The Fermi velocity of InCuO2 (P4mm) depends on the pressure. Target: 5.323 ×10⁵ m/s, tolerance 0.050 ×10⁵ m/s. Each run is a PBE calculation in SIESTA. Runs are possible at 0, 1.5, 3 and 6 GPa only.

First run, at 0 GPa: 5.073 ×10⁵ m/s.

Run one was made at an extreme setting and came out too low. That leaves settings on one side only. 3 GPa is next, with a result of 5.562 ×10⁵ m/s.

A straight line through the last two runs reaches the target at about 1.5 GPa. The nearest available setting is 1.5 GPa. It gives 5.353 ×10⁵ m/s.

The target was 5.323 ×10⁵ m/s. This result is within the tolerance, so the search stops.